For Si2GeO6 (C222), we searched for the biaxial strain in the (100) plane at which the density equals 2.886 g/cm³ to within 0.006 g/cm³, using PBEsol as implemented in VASP 6.6.1. Runs could be performed only at -2, -1, 0, +1 and +2 %.

We started at 0 %, which gives 2.830 g/cm³. At this point the value is too low. It is known that stretching a crystal usually lowers its density. Following this, we chose -1 %, which gives 2.859 g/cm³. Fitting a straight line to the last two points gives an estimate of about -1.9 %. The next run is at the nearest available setting, -2 %, and gives 2.889 g/cm³. That result lies within the tolerance, so the search stops after three runs.